Goal: a minimum direct gap of 2.294 eV for Si6GeC5 (P31m), within 0.005 eV, by adjusting the shear strain between [1-100] and [0001]. Calculations: B1WC, VASP. All structures come from an earlier relaxation with HSE06. I have 0, +1.5, +3 and +4.5 % to choose from when setting up runs, and nothing in between.

First run: 0 %, result 2.358 eV. Since the starting setting was already an extreme one and the result was too high, I could only move in one direction. The next run, with +1.5 %, gives 2.331 eV. From a linear estimate over the last two runs, the target should be near +3.6 %. The nearest setting I can use is +3 %: 2.297 eV. That is within the tolerance, so the search ends here.

All runs mentioned so far, in the order I made them:

```
strain (%)  minimum direct gap (eV)
0                             2.358
1.5                           2.331
3                             2.297
```